To find an electron affinity of 4.32 eV, within 0.04 eV, among 14 films that contain arsenic, we calculate the electron affinity of single candidates in turn, with r2SCAN in the unnamed code. We did not relax the structures with the same method: that step had already been done with PBEsol. The band gap of each candidate is known from earlier calculations and is listed below.

| candidate | crystal structure | film | band gap (eV) |
|---|---|---|---|
| In5As3P2(11-20) | R3m | 8.5 Å | 1.374 |
| Ga3Sb2As(110) | Cmc2_1 | 8.3 Å | 1.329 |
| GaInAs2(11-20) | R3m | 6.2 Å | 0.532 |
| Ga3SbAsP(11-20) | P3m1 | 4.1 Å | 1.744 |
| Ga2AsN(11-20) | R3m | 5.4 Å | 0.629 |
| In2SbAs(11-20) | R3m | 4.5 Å | 1.559 |
| GaAlAs2(11-20) | R3m | 14.0 Å | 1.086 |
| In5As3N2(11-20) | R3m | 4.0 Å | 1.703 |
| Hf3As2S3(10-10) | P-62m | 6.2 Å | 0.173 |
| AlInAs2(11-20) | R3m | 6.2 Å | 0.622 |
| Ga5SbAs2P2(100) | Imm2 | 8.0 Å | 0.861 |
| In4As2PN(11-20) | R3m | 4.1 Å | 1.877 |
| AlGaIn2As4(010) | Cm | 4.2 Å | 1.900 |
| In2AsP(11-20) | R3m | 6.3 Å | 0.735 |

Earlier results for films that contain arsenic show that those with a larger band gap mostly have a smaller electron affinity. We use this to guide the choice. The search opens with In5As3N2(11-20). Its electron affinity is 3.76 eV. The value lies below the target. Moving to a smaller band gap, we calculate GaAlAs2(11-20), whose band gap is 1.086 eV, and get 4.30 eV. This is the crystal we were looking for, and the search ends here after two runs.